# Search for a prescribed volume per atom among crystals that contain antimony

Which of 16 crystals that contain antimony has a volume per atom of 29.9 Å³, within 0.8 Å³? We calculate the volume per atom one candidate at a time with MACE-MPA-0 in MACE 0.3.16.

The table gives the known mean atomic mass of every candidate.

| candidate | mean atomic mass (u) |
|---|---|
| MnSnSbN (P3m1) | 77.4 |
| GaInSbP (P3m1) | 84.3 |
| MgSb2O6 (P-42_1m) | 40.4 |
| GaIn2Sb3 (Imm2) | 110.8 |
| BaCaYSbO6 (F-43m) | 48.4 |
| In3Sb2As (Imm2) | 110.5 |
| KCdSb (P4/nmm) | 91.1 |
| GaBSbN (Pmn2_1) | 54.1 |
| Al2In4Sb3P3 (P3m1) | 81.0 |
| K2NbSbO6 (Pmm2) | 38.9 |
| AlIn2AuSb4 (P-4m2) | 117.6 |
| NiSn8Sb (C222) | 113.0 |
| K2TaSbO6 (P4/mmm) | 47.7 |
| In3SbP2 (I-4m2) | 88.0 |
| MnNi2Sb (Heusler) | 73.5 |
| K4BiSbO5 (Amm2) | 51.6 |

Guided by earlier results, in which crystals that contain antimony with a higher mean atomic mass mostly show a larger volume per atom, the search proceeds accordingly.

MnNi2Sb is tried first, with a volume per atom of 14.1 Å³.

The result falls short of the target. Next is AlIn2AuSb4, with a higher mean atomic mass of 117.6 u, which yields 32.9 Å³.

A straight line through the last two results puts the target at a mean atomic mass of about 110.6 u. Of the remaining candidates, In3Sb2As (110.5 u) comes nearest and gives 33.9 Å³.

Contrary to the rule of thumb, In3Sb2As moved the result away from the target. The mean atomic mass alone does not decide, and the search goes on. To lower the result, the next candidate has a lower mean atomic mass: KCdSb at 91.1 u, yielding 33.2 Å³.

Since the value lies above the target, we turn to Al2In4Sb3P3, whose mean atomic mass is lower at 81.0 u. It gives 29.1 Å³.

The search stops here: this is the crystal sought.